## Targeting a given surface energy within films with (11-20) faces that contain sulfur

Which of 16 films with (11-20) faces that contain sulfur reaches a surface energy of 0.209 J/m², to within 0.020 J/m²? Candidates are calculated in turn with SevenNet-l3i5 in SevenNet. The table below lists the mean nearest-neighbour distance of every candidate, taken from earlier calculations.

```
candidate,crystal structure,film,mean nearest-neighbour distance (Å)
CrCuS2(11-20),R3m,3.5 Å,2.258
MgZn2S3(11-20),P3m1,3.9 Å,2.275
Zn2SeS(11-20),R3m,3.9 Å,2.309
TiS(11-20),WC type,11.4 Å,2.461
Pb2SeS(11-20),R-3m,4.3 Å,2.765
Mg2Zn2SeS3(11-20),P3m1,7.9 Å,2.360
CdHgTeS(11-20),P3m1,4.4 Å,2.559
MnFeSeS(11-20),R3m,7.0 Å,2.349
Hg3TeSeS(11-20),P3m1,4.5 Å,2.591
MgCdS2(11-20),P3m1,12.2 Å,2.460
NaSnS2(11-20),R-3m,7.7 Å,2.598
KTiS2(11-20),R-3m,3.7 Å,2.616
CdHgS2(11-20),P3m1,8.4 Å,2.516
Cd5Te2SeS2(11-20),R3m,4.3 Å,2.596
ZnHgSeS(11-20),P3m1,6.1 Å,2.431
Cd5Se4S(11-20),R3m,6.5 Å,2.599
```

The choice is guided by earlier results for films with (11-20) faces that contain sulfur: in these, a larger mean nearest-neighbour distance mostly comes with a lower surface energy.

1. For Pb2SeS(11-20), the first candidate, the result is 0.157 J/m².
2. A value that is too low calls for a smaller mean nearest-neighbour distance, so KTiS2(11-20), whose mean nearest-neighbour distance is 2.616 Å, is calculated next, giving 0.160 J/m².
3. The next candidate, Hg3TeSeS(11-20), has a smaller mean nearest-neighbour distance of 2.591 Å, chosen because the last result was too low. Its result is 0.047 J/m².
4. The result for Hg3TeSeS(11-20) moved away from the target, against the rule of thumb, so the mean nearest-neighbour distance is not all that matters. The search continues. Since the result falls short of the target, the next choice is CdHgS2(11-20), whose mean nearest-neighbour distance of 2.516 Å is smaller. It yields 0.214 J/m².

This is the crystal sought, and the search ends.